## Crystals of two elements: locating a target band gap

Among 15 crystals of two elements, which has a band gap of 2.029 eV, within 0.100 eV? We calculate the band gap for one candidate after another with HSE06+D3(BJ) in VASP 6.6.1.

The table lists the known mean atomic mass of every candidate.

\begin{tabular}{lrr}
\hline
candidate & structure & mean atomic mass (u) \\
\hline
TiO2 & R3m & 27 \\
CdSe & wurtzite & 96 \\
H4C5 & P2\_1/c & 7 \\
SnS2 & P6\_3mc & 61 \\
InSe & R3m & 97 \\
CrO2 & R3m & 28 \\
CdSe & P6\_3/mmc & 96 \\
SiS2 & Ibam & 31 \\
ZnS & P6\_222 & 49 \\
CdSe & NiAs type & 96 \\
CdSe & zinc blende & 96 \\
HgS & P3\_221 & 116 \\
InS & R3m & 73 \\
WO2 & R3m & 72 \\
SiO2 & CdI2 type & 20 \\
\hline
\end{tabular}

In earlier results for crystals of two elements, crystals with a higher mean atomic mass mostly have a smaller band gap. This rule, which applies to crystals of two elements, directs the search.

For SiS2, the first candidate, the calculation gives 3.774 eV.

This result is too high. A crystal with a higher mean atomic mass is tried next. That is SnS2, with a mean atomic mass of 61 u. It gives 2.035 eV.

The search therefore ends with this crystal.